The goal was to identify which of 12 crystals of space group R3m has an elastic constant C44 of 19.4 GPa to within 1.0 GPa. For this purpose, the elastic constant C44 was calculated with PET-MAD-S 1.6+D3(BJ) in UPET 0.3.1, one candidate after another.

Values of the volume per atom for all candidates are available from earlier calculations and are listed below.

```
candidate    volume per atom (Å³)
Ga3In2As4P                  24.15
Ga5Sb2P3                    23.13
VAlC2                       11.64
BiAsTe2Se                   29.56
ZnCd4Te3Se2                 30.68
Zn4Te3Se                    26.54
Mg2Zn3SeS4                  21.10
GaAgTeS                     25.93
BiSbTe3                     33.92
Zn2Hg2SeS3                  23.15
Cd3Hg2Te5                   34.65
Zn2PI                       25.04
```

Among crystals of space group R3m, earlier results indicate that a larger volume per atom is mostly accompanied by a lower elastic constant C44. This relation was used to select the next candidate.

1. We began with Cd3Hg2Te5, for which the calculation yields 8.5 GPa.
2. As the value lies below the target, the search continued with BiAsTe2Se, which has a smaller volume per atom of 29.56 Å³ and gives 19.3 GPa.

This candidate is accordingly the crystal in question, which brought the search to an end.